**The density of GaIn3Sb2P2 (R3m) as a function of biaxial strain in the (0001) plane**

Using SevenNet-0 in SevenNet, we look for the biaxial strain in the (0001) plane at which GaIn3Sb2P2 (R3m) reaches a density of 4.907 g/cm³, allowing a deviation of 0.010 g/cm³. It is worth keeping in mind that the runs are limited to a fixed set of settings, namely 0, +1.2, +2.4 and +3.6 %.

At 0 %, the starting point, the result is 5.044 g/cm³.

As stretching a crystal usually lowers its density, and the present value is too high, the search moves towards +1.2 %. With this setting we obtain 4.972 g/cm³.

From a straight line through the two latest points, the target should lie near +2.3 %. The closest setting available, +2.4 %, yields 4.904 g/cm³.

The result therefore meets the target of 4.907 g/cm³ within the tolerance, and we end the search.